Target: a volume per atom of 11.05 Å³ (tolerance 0.02 Å³) for TaN (WC type), adjusted through the biaxial strain in the (0001) plane. Method: SevenNet-0, SevenNet. Calculations are available only at 0, +0.5, +1 and +1.5 %.

The search starts at 0 %, with a result of 10.95 Å³.

It is known that stretching a crystal usually gives it more volume. As the value so far is too low, the next run used +0.5 % and yielded 11.02 Å³.

The value approached the target but did not reach it. The next run, at +1 %, yields 11.10 Å³.

Neither +0.5 % nor +1 %, which are neighbouring settings, gives a result within the tolerance of the target, although the target of 11.05 Å³ lies between their results. The closer of the two is +0.5 %, at 11.02 Å³. The target would be reached at about +0.69 % on a straight line between them.